**Screening crystals of two elements for a target density**

The question is which of 10 crystals of two elements has a density of 5.00 g/cm³, within 0.30 g/cm³. The density is calculated with PET-OMat-S in UPET, one candidate at a time. The table below gives the known mean atomic mass of each candidate.

\begin{tabular}{lr}
\hline
candidate & mean atomic mass (u) \\
\hline
Cr3Pt (P6\_3/mmc) & 87.77 \\
Ni3Pb2 (R-3m) & 118.10 \\
Cu3Os (P4/mmm) & 95.22 \\
Cu2Ag (P-3m1) & 78.32 \\
V2Al5 (P4/mbm) & 33.83 \\
LaSi2 (I4\_1/amd) & 65.03 \\
FeCo3 (Cmmm) & 58.16 \\
Nb2Mo3 (R-3m) & 94.73 \\
NiS (Cmc2\_1) & 45.38 \\
CoIr3 (Cu3Au type) & 158.90 \\
\hline
\end{tabular}

Looking at earlier results for crystals of two elements, the ones with a higher mean atomic mass mostly show a higher density, so the mean atomic mass serves as a guide in the choice.

The first candidate is Cu2Ag, and its density comes out at 9.29 g/cm³.

The result is above the target, so I moved to a crystal with a lower mean atomic mass, namely NiS (45.38 u). That gives 4.76 g/cm³.

The answer is NiS, with 4.76 g/cm³, found after two runs.